Finding the biaxial strain in the (0001) plane that gives In2AsN (P3m1) a target Fermi velocity

We want the Fermi velocity of In2AsN (P3m1) to come to 3.94 ×10⁵ m/s, give or take 0.01 ×10⁵ m/s, and we look for the biaxial strain in the (0001) plane that does this. Each run is an r2SCAN calculation in VASP 6.6.1. Keep in mind that the structures were not relaxed with the same method: the relaxation was done with PBEsol. Only -1, -0.5, 0, +0.5 and +1 % can be chosen as settings for a run.

At 0 %, the starting point, the result is 3.87 ×10⁵ m/s. The value is below the target, but one run does not show the direction. So we try -1 %, which gives 3.98 ×10⁵ m/s. A straight line through the last two runs reaches the target at about -0.64 %. The nearest setting available is -0.5 %, and it gives 3.94 ×10⁵ m/s. With this, we are within the tolerance of the target, and no further runs are needed.